Exercise: which of 12 crystals that contain indium has a bulk modulus of 66.4 GPa, within 4.0 GPa? The bulk modulus is calculated one candidate at a time with MACE-MPA-0+D3(BJ) in MACE. The volume per atom of each candidate is known from earlier calculations and is listed below.

| candidate | volume per atom (Å³) |
|---|---|
| In4Se3S (C2/m) | 29.56 |
| Ga2InSb2As (Cm) | 28.60 |
| GaInSe2 (Pmn2_1) | 27.29 |
| GaInP2 (P3m1) | 23.09 |
| InSiCN (P3m1) | 12.47 |
| AlGaIn3N5 (R3m) | 13.69 |
| Al3In3Sb2As2P2 (Cm) | 26.15 |
| Ga2In2Sb3As (Cm) | 30.17 |
| GaIn3As3P (Amm2) | 26.55 |
| In8As7P (I-42m) | 28.33 |
| InAgPt3O8 (R3m) | 12.89 |
| GaInCu2O4 (P2/m) | 12.60 |

In earlier results for crystals that contain indium, crystals with a larger volume per atom mostly have a lower bulk modulus. This rule, which applies to crystals that contain indium, directs the search.

We begin with GaInCu2O4 and obtain 134.6 GPa.

This result is too high. A crystal with a larger volume per atom is tried next. That is GaInP2, with a volume per atom of 23.09 Å³. It gives 74.5 GPa.

The line through the two most recent results reaches the target near a volume per atom of 24.50 Å³. We take Al3In3Sb2As2P2 (26.15 Å³) and obtain 66.8 GPa.

Since this agrees with the target 66.4 GPa, the crystal sought has been found.